Among 15 crystals that contain oxygen, one with a volume per atom of 10.1 Å³, within 0.7 Å³, was sought. Candidates were calculated one after another with PBE, using the unnamed plane-wave code.

Below, the already known mean atomic mass is listed for every candidate.

| candidate | mean atomic mass (u) |
|---|---|
| Zn2BeO3 (P6/mmm) | 31.3 |
| MnO2 (Pnnm) | 29.0 |
| HfSiO4 (R3m) | 45.1 |
| LuPd2O2 (I4/mmm) | 84.0 |
| La3Si2O (P6/mmm) | 81.5 |
| TiO2 (Pbcn) | 26.6 |
| Rb3NaO2 (Cmmm) | 51.9 |
| GdTaO2 (P4/mmm) | 92.5 |
| CaO (WC type) | 28.0 |
| GeSn2O3 (Pmn2_1) | 59.7 |
| Zn4BeO (P6/mmm) | 47.8 |
| LaNb4O (P4/mmm) | 87.8 |
| ZrSiO (P4/nmm) | 45.1 |
| Cu3O2 (R-3m) | 44.5 |
| GeSn2O3 (P4/nmm) | 59.7 |

In earlier results for crystals that contain oxygen, those with a higher mean atomic mass tended to have a larger volume per atom. Candidates were chosen with this in mind.

For the first candidate, Zn2BeO3, the result was 15.0 Å³. A candidate with a lower mean atomic mass was needed because the result was too high. TiO2, with 26.6 u, gave 10.5 Å³. The search ended here, since this was the crystal that had been sought.